Search over the biaxial strain in the (100) plane for NbAlO4 (P2_12_12), target mean nearest-neighbour distance 1.9295 Å, tolerance 0.0006 Å. Method vdW-DF-cx, program SIESTA 5.4.2. Settings that can be run are limited to -1, -0.5, 0, +0.5 and +1 %.

Run 1, at 0 %, gives 1.9253 Å. The value is too low. Stretching a crystal usually moves its atoms apart, so the search moves to +1 %, which gives 1.9315 Å. The last two runs, joined by a straight line, put the target near +0.68 %. At +0.5 %, the nearest setting, the result is 1.9283 Å. +0.5 % and +1 % are adjacent settings. The target 1.9295 Å lies between their results, but neither is within tolerance. Closest: +0.5 %, with 1.9283 Å. Linear interpolation between the two reaches the target at about +0.69 %.